Setting biaxial strain in the (001) plane for a target mean nearest-neighbour distance in Fe14CoNi (Cmmm)

The question is at which biaxial strain in the (001) plane the mean nearest-neighbour distance of Fe14CoNi (Cmmm) reaches 2.439 Å, within 0.002 Å. Calculations with PBE in VASP answer it. Only the settings -1.5, -1, -0.5 and 0 % are available for runs.

The first run, at 0 %, gives 2.459 Å. The value so far is too high. It is known that stretching a crystal usually moves its atoms apart. The next setting is chosen on the side this points to. That setting is -0.5 %. It gives 2.452 Å.

A linear estimate from the last two runs puts the target near -1.43 %. The run is made at -1.5 %, the closest setting. The result is 2.428 Å. The last two runs define a straight line. It meets the target at about -1.04 %. At -1 %, the nearest setting, the value is 2.440 Å. This value counts as a match for the target of 2.439 Å. The search ends here.